**Finding the biaxial strain in the (001) plane that gives HfCoNiSi2 (I-4m2) a chosen mean nearest-neighbour distance**

Task: find the biaxial strain in the (001) plane at which HfCoNiSi2 (I-4m2) has a mean nearest-neighbour distance of 2.3498 Å, give or take 0.0008 Å. Each run uses r2SCAN in VASP. Only a fixed set of settings is allowed: -2.4, -1.6, -0.8 and 0 %.

To begin, we take 0 %. This yields 2.3610 Å. The result so far is too high. Physics gives a guide here: stretching a crystal usually moves its atoms apart. Following it, we choose −1.6 % and obtain 2.3497 Å. That lies within the tolerance. The search is complete after two runs.